In this protocol the band gap of 10 crystals that contain sulfur is calculated one crystal after the other with revPBE+D3(BJ) in CP2K 2026.2 until one of them reaches 0.8 eV within 0.1 eV. The geometries entering the calculations had been obtained earlier by relaxation with PBE. To guide the search, we use the mean atomic mass, which is known for each candidate and is shown below.

```json
[
  {"candidate": "La2SO6 (C2/c)", "mean atomic mass (u)": 45},
  {"candidate": "GaInS3 (R3c)", "mean atomic mass (u)": 56},
  {"candidate": "Cd5Se2S3 (Cm)", "mean atomic mass (u)": 82},
  {"candidate": "ZnCu2PbS4 (I-4)", "mean atomic mass (u)": 66},
  {"candidate": "Zn2Cd3Se2S3 (Cm)", "mean atomic mass (u)": 72},
  {"candidate": "Zn4CdSe2S3 (Cm)", "mean atomic mass (u)": 63},
  {"candidate": "NaBiS2 (Fdd2)", "mean atomic mass (u)": 74},
  {"candidate": "Zn3Cd2Se2S3 (Cm)", "mean atomic mass (u)": 68},
  {"candidate": "AlCuS2 (I-42d)", "mean atomic mass (u)": 39},
  {"candidate": "Zn5Se2S3 (Cm)", "mean atomic mass (u)": 58}
]
```

The choice of candidate follows a trend seen in earlier results for crystals that contain sulfur: where the mean atomic mass is higher, the band gap is mostly smaller.

The search starts with La2SO6, whose band gap is calculated to be 5.4 eV. This is too high, so the next candidate should have a higher mean atomic mass. We choose NaBiS2, whose mean atomic mass is 74 u, and obtain 1.2 eV. Since the result lies above the target, we turn to a crystal with a higher mean atomic mass, namely Cd5Se2S3 at 82 u. It gives 0.8 eV. Since the value falls inside the tolerance, the search ends here with this crystal as the one sought.